I wanted to find the strain along [010] under uniaxial stress at which the mean nearest-neighbour distance of AlGa3AsP3 (Cm) reaches 2.3936 Å, within 0.0004 Å, using MACE-MPA-0 calculations in MACE. Only the settings -3, -1.5, 0, +1.5 and +3 % are open to me for calculations.

The first run, at 0 %, gave 2.3907 Å. So far the result is too low. It is known that stretching a crystal usually moves its atoms apart. On that basis I continued with +3 %, which gave 2.3948 Å. The linear estimate from the two latest runs is +2.1 %. Taking the nearest setting, +1.5 %, I obtained 2.3937 Å. The result lies within the tolerance of the target, so no further runs are needed.